**Locating a crystal with a given mean nearest-neighbour distance among crystals that contain lead**

Among 17 crystals that contain lead, the one with a mean nearest-neighbour distance of 2.48 Å, within 0.04 Å, is sought. The mean nearest-neighbour distance is calculated for one candidate at a time, with r2SCAN in VASP 6.6.1. The candidates are listed below, with their known mean atomic mass.

\begin{tabular}{lr}
\hline
candidate & mean atomic mass (u) \\
\hline
TaTlPb2O6 (Fm-3m) & 90 \\
CsPbIBr2 (Amm2) & 125 \\
Cd5PbSe3S3 (P3m1) & 92 \\
NbPb2BiO6 (I4/m) & 81 \\
Na2PbClF6 (Fm-3m) & 40 \\
PbZrO3 (Pbam) & 69 \\
HfTiPb2O6 (I4/m) & 74 \\
ZnPbS2 (P-4m2) & 84 \\
Ge4SnPb3 (P-43m) & 129 \\
Ge7Sn3Pb2 (Cm) & 107 \\
CaZr2PbO6 (I-42m) & 53 \\
Ba2SrHf4PbO12 (I4/mmm) & 74 \\
Rh3Pb2S2 (R-3m) & 112 \\
Ag2GePbO4 (Ama2) & 70 \\
BaGe2PbO6 (Fm-3m) & 59 \\
SnPbSbCl (R3m) & 121 \\
Si2SnPbO8 (Cmmm) & 43 \\
\hline
\end{tabular}

The choice is guided by earlier results for crystals that contain lead. In these, a higher mean atomic mass mostly went with a larger mean nearest-neighbour distance.

The search begins with Ge4SnPb3. It gives 2.71 Å. Too high a value is found. Next comes Rh3Pb2S2, whose mean atomic mass is lower, at 112 u. The result is 2.47 Å. The target of 2.48 Å is met by this crystal. The search stops here.